We want the biaxial strain in the (010) plane at which CuAgAs2S2 (Pmn2_1) has a volume per atom of 21.888 Å³, to within 0.030 Å³. To find it we run SevenNet-0 in SevenNet at several settings. The setup allows runs at -3, -2, -1 and 0 % and at nothing in between.

At −3 % the result is 21.300 Å³.
The value so far is too low. Since stretching a crystal usually gives it more volume, the next setting to try is −1 %, which gives 21.688 Å³.
Drawing a straight line through the last two points puts the target near 0.0 %. So we go to 0 %, which gives 21.873 Å³.
That is within the tolerance, so the search ends here.